In this exercise we look among 14 crystals of three elements for one with a mean nearest-neighbour distance of 3.156 Å, within 0.040 Å. The mean nearest-neighbour distance is calculated for one candidate at a time with r2SCAN+rVV10 in VASP 6.6.1.

The following table shows the known mean atomic mass of all candidates.

```
candidate  structure  mean atomic mass (u)
CuBiO2        P2_1/m                  76.1
K4CdAs2         R-3m                  59.8
CaSnO3           R-3                  41.4
TiSnSe4        P-3m1                  80.4
InAgSe2        P-4m2                  95.2
Ti3NO2         P-3m1                  31.6
Ti4WC5          R-3m                  43.5
Zn2SeS          Amm2                  60.4
In2BiSb3       P-6m2                 134.0
PbSb2O6        P-31m                  60.7
VWS4           P-6m2                  60.5
GeSiC2         P-4m2                  31.2
TiSnS4         P-6m2                  49.1
PtMoTe4         P2/m                 133.6
```

For crystals of three elements, earlier results suggest that a higher mean atomic mass mostly goes with a larger mean nearest-neighbour distance. This trend helps us decide which candidate to try next.

We start with Zn2SeS, whose mean nearest-neighbour distance comes out as 2.463 Å. Too low. A crystal with a higher mean atomic mass should bring us closer, so we try PtMoTe4 with 133.6 u, which gives 2.706 Å. Because the value is below the target, we look for a higher mean atomic mass and take In2BiSb3 (134.0 u). Its result is 3.132 Å. With this result the search is over, because this crystal is the one being sought.